**Finding a crystal with a target density among crystals that contain chlorine**

Which of 12 crystals that contain chlorine has a density of 1.73 g/cm³, within 0.10 g/cm³? We calculate the density one candidate at a time with optB88-vdW in CP2K. The table below lists the mean atomic mass of each candidate, which is already known:

| candidate | structure | mean atomic mass (u) |
|---|---|---|
| CuBiSCl2 | Cmcm | 75.1 |
| CdHgAsCl | P3m1 | 105.8 |
| CsSnICl2 | P4/mmm | 89.9 |
| Cs2AlAgCl6 | Fm-3m | 61.3 |
| BiSCl | Pnma | 92.2 |
| NaCl | rock salt | 29.2 |
| InAgTcCl6 | R3 | 59.2 |
| Zr2BrN2Cl | Pmm2 | 54.3 |
| Cs2NaInCl6 | Fm-3m | 61.6 |
| Li4NCl | R-3m | 12.9 |
| Pt2NCl | P-4m2 | 109.9 |
| AuBiCl4 | C2/m | 91.3 |

Candidates are chosen using a trend seen in earlier results for crystals that contain chlorine. Those with a higher mean atomic mass mostly show a higher density.

1. Starting with InAgTcCl6, we obtain 4.13 g/cm³.
2. To bring the value down, the next candidate has a lower mean atomic mass. This is NaCl at 29.2 u, giving 2.18 g/cm³.
3. From the last two results, a linear estimate points to a mean atomic mass of roughly 22.3 u. Among those left, Li4NCl is closest with 12.9 u. It returns 1.71 g/cm³.

This crystal falls within the tolerance and is therefore the match. The search took three runs.